We are looking for a crystal among 9 crystals that contain gallium with an effective hole mass of 0.33 mₑ, give or take 0.04 mₑ. Each candidate is calculated in turn with r2SCAN in the unnamed plane-wave code. For each candidate, the band gap is already known from earlier calculations:

| candidate | band gap (eV) |
|---|---|
| Ga3InSbAs3 (Cm) | 0.312 |
| GaCd2AgSe3S (Cm) | 1.025 |
| Al2Ga3InN6 (P31m) | 2.564 |
| Ga3AlN4 (P3m1) | 2.801 |
| Al2Ga3InSb6 (Cm) | 0.389 |
| AlGaIn2S6 (Cm) | 1.756 |
| YV2GaO8 (I-4) | 2.263 |
| Lu5Y2GaN8 (P4/mmm) | 0.508 |
| AlGaIn2Se3S3 (P1) | 0.748 |

For crystals that contain gallium, earlier results suggest that the band gap and the effective hole mass tend to rise together: a larger band gap mostly means a larger effective hole mass. That guides which candidate to try.

We start with Al2Ga3InSb6, which gives 0.08 mₑ. That is too low, so we pick a crystal with a larger band gap next: AlGaIn2Se3S3, whose band gap is 0.748 eV. It gives 0.69 mₑ. A linear estimate from the last two results points to a band gap of roughly 0.536 eV. The closest remaining candidate is Lu5Y2GaN8, at 0.508 eV, which gives 0.31 mₑ. This is close enough to the target of 0.33 mₑ, so the search ends with this crystal after three runs.